Which of 11 crystals with the rock-salt structure has a density of 2.159 g/cm³, within a tolerance of 0.200 g/cm³? To answer this, the density of individual candidates is calculated in turn with PET-OMat-S in UPET.

For all candidates, the mean atomic mass is known in advance and is given below.

| candidate | mean atomic mass (u) |
|---|---|
| YP | 60 |
| CdTe | 120 |
| TmP | 100 |
| InC | 63 |
| ErSb | 145 |
| FeTe | 92 |
| GdP | 94 |
| HgTe | 164 |
| EuTe | 140 |
| LiCl | 21 |
| FeAs | 65 |

The choice of candidates draws on earlier results for crystals with the rock-salt structure, which indicate that a higher mean atomic mass mostly goes together with a higher density. The first candidate is TmP, with a density of 7.611 g/cm³. Since the result exceeds the target, the next candidate is chosen with a lower mean atomic mass. This is LiCl, with a mean atomic mass of 21 u, and its calculation yields 2.070 g/cm³. This crystal is therefore the one that was sought, and the search ends after two runs.